The volume per atom of Zn11Cd (Pmm2) is calculated at several values of biaxial strain in the (100) plane with PBE in SIESTA 5.4.2, until it reaches 15.06 Å³ to within 0.01 Å³. Runs can be carried out at -0.5, 0, +0.5 and +1 %, and nowhere in between.

The first run, at -0.5 %, gives 14.85 Å³. At this stage the result is too low. It is known that stretching a crystal usually gives it more volume, so the search moved to +0.5 %, which gave 14.97 Å³. A linear estimate from the last two runs puts the target at roughly +1.25 %. The closest setting available is +1 %, and it gives 15.06 Å³. With 15.06 Å³ at +1 %, the target of 15.06 Å³ is reached. In total, three runs were made.